**Search of crystals that contain arsenic for a given c-axis lattice thermal conductivity at 300 K**

Among 10 crystals that contain arsenic, one with a c-axis lattice thermal conductivity at 300 K of 12.01 W/(m K), within 1.00 W/(m K), is sought. Candidates are calculated one at a time with PBEsol in VASP 6.6.1.

Values of transverse speed of sound for the candidates, taken from earlier calculations:

| candidate | structure | transverse speed of sound (km/s) |
|---|---|---|
| Al3B2As3P2 | R3m | 3.85 |
| AlIn4As5 | R3m | 2.31 |
| GaAlAs2 | P3m1 | 2.99 |
| BaLiAs | P-6m2 | 2.30 |
| CsZnAs | P-6m2 | 2.06 |
| AlTlAsP | R3m | 2.37 |
| Ga3AsP2 | I-4m2 | 3.29 |
| Sr2AsBr | R-3m | 2.09 |
| Al3AsP2 | P-4m2 | 3.92 |
| Al3Ga3AsP5 | P3m1 | 3.65 |

The choice is guided by earlier results for crystals that contain arsenic: where the transverse speed of sound is higher, the c-axis lattice thermal conductivity at 300 K is mostly higher as well.

First candidate: Al3AsP2, giving 26.34 W/(m K). The result is too high, so Ga3AsP2 follows, with a lower transverse speed of sound of 3.29 km/s. It yields 29.31 W/(m K). The result for Ga3AsP2 goes the wrong way, showing that transverse speed of sound is not all that counts. The search continues. Since the value is too high, the search moves to a lower transverse speed of sound: CsZnAs (2.06 km/s), giving 1.58 W/(m K). A straight line through the last two results puts the target at a transverse speed of sound of about 2.52 km/s. Of those left, AlTlAsP comes nearest (2.37 km/s) and gives 12.35 W/(m K). The value falls inside the tolerance, so the search stops with this crystal.